**Determination of the pressure that gave CdSe (wurtzite) the wanted elastic constant C33**

The objective was an elastic constant C33 of 98.5 GPa (tolerance 1.0 GPa) for CdSe (wurtzite), adjusted through the pressure. Runs were done in VASP 6.6.1 with PBEsol. The calculations could be set up at 0, 2, 4 and 6 GPa and at no other settings.

The search started at 0 GPa, which gave 82.3 GPa. The search started from an end setting, where the value was found to be too low. This left settings on one side only. 2 GPa followed and yielded 90.8 GPa. A straight-line estimate through the last two results gave roughly 3.8 GPa. Rounded to the nearest available setting, 4 GPa, this yielded 99.1 GPa. This satisfied the target value, 98.5 GPa, within the tolerance. The search was stopped after three runs.

All runs from the steps above were collected in the table below, earliest first.

| pressure (GPa) | C33 (GPa) |
|---|---|
| 0 | 82.3 |
| 2 | 90.8 |
| 4 | 99.1 |